Which of 11 crystals of space group I-42m has a band gap of 1.914 eV, within 0.100 eV? The band gap is calculated for one candidate at a time with PBEsol in GPAW 26.7.0.

For each candidate, the mean nearest-neighbour distance is already known from previous calculations. The table below shows these values.

| candidate | mean nearest-neighbour distance (Å) |
|---|---|
| Cu2HgSnS4 | 2.34 |
| KScHf2O6 | 2.15 |
| BaHfAl2O6 | 2.02 |
| TiAg4S4 | 2.40 |
| Cu2HgSiS4 | 2.24 |
| SiGe5Sn2 | 2.49 |
| SrTiAl2O6 | 1.96 |
| Cu2HgGeS4 | 2.31 |
| Li2CoSnS4 | 2.31 |
| BaAg2GeS4 | 2.43 |
| Al4SbAs3 | 2.49 |

Among crystals of space group I-42m, a larger mean nearest-neighbour distance has in earlier results mostly gone together with a smaller band gap. The search draws on this tendency. We begin with Li2CoSnS4, which gives 0.249 eV. This is too low, so a crystal with a smaller mean nearest-neighbour distance comes next. It is BaHfAl2O6, with a mean nearest-neighbour distance of 2.02 Å, and it gives 3.337 eV. By a linear estimate from the last two results, the target corresponds to a mean nearest-neighbour distance near 2.15 Å. The closest remaining candidate is KScHf2O6 (2.15 Å), which yields 3.200 eV. The value lies above the target. A larger mean nearest-neighbour distance is called for, and Cu2HgSiS4, at 2.24 Å, gives 0.508 eV. The search ends without a match. On the results so far and the rule that guided the search, the wanted crystal should have a mean nearest-neighbour distance between 2.15 Å and 2.24 Å. None of the untried candidates lies in that range. The closest result was that of KScHf2O6, at 3.200 eV.